### The strain along [001] under uniaxial stress that gives Cd6TeSe3S2 (Pm) a chosen transverse strain

The task is to find the strain along [001] under uniaxial stress that brings the transverse strain of Cd6TeSe3S2 (Pm) to 0.520 %, within 0.050 %. Each run uses PBEsol in VASP 6.6.1. Runs are possible at -1.6, -0.8, +0.8 and +1.6 % only.

Starting at +1.6 %, the calculation gives −0.497 %.

The current value is too low. It is known that a crystal that is stretched in one direction usually shrinks across it. This points the search to +0.8 %, and the run there gives −0.251 %.

A straight line through the two latest results meets the target near −1.71 %. The closest available setting is −1.6 %, which gives 0.506 %.

With this result inside the tolerance, the search concludes after three runs.

For reference, the table lists each run in the order in which it was performed.

| strain (%) | transverse strain (%) |
|---|---|
| 1.6 | −0.497 |
| 0.8 | −0.251 |
| −1.6 | 0.506 |